What pressure gives AlBN2 (P3m1) the density we want?

The aim is to find the pressure that gives AlBN2 (P3m1) a density of 3.29 g/cm³, within 0.01 g/cm³. This is worked out with a series of calculations using PBE in VASP 6.6.1. Only 0, 5, 10 and 20 GPa are available as settings for the runs.

We start at 5 GPa and get 3.35 g/cm³.

With the current value too high, we can use a simple physical fact. Pressure raises the density. Following this, the search moves to 0 GPa and obtains 3.29 g/cm³. That is close enough, and the search ends.